Which strain along [100] under uniaxial stress gives Ta2O5 (Cmmm) the required volume per atom

The task is to find the strain along [100] under uniaxial stress at which the volume per atom of Ta2O5 (Cmmm) reaches 13.675 Å³, within 0.007 Å³. PET-MAD-S 1.6+D3(BJ) calculations in UPET provide the answer. We can run calculations only at -0.8, 0, +0.8 and +1.6 %.

The first run, at 0 %, gives 13.721 Å³. The current result is too high, and stretching a crystal usually gives it more volume. The search therefore tries −0.8 % next and obtains 13.675 Å³. That meets the target of 13.675 Å³ within the tolerance, and the search stops.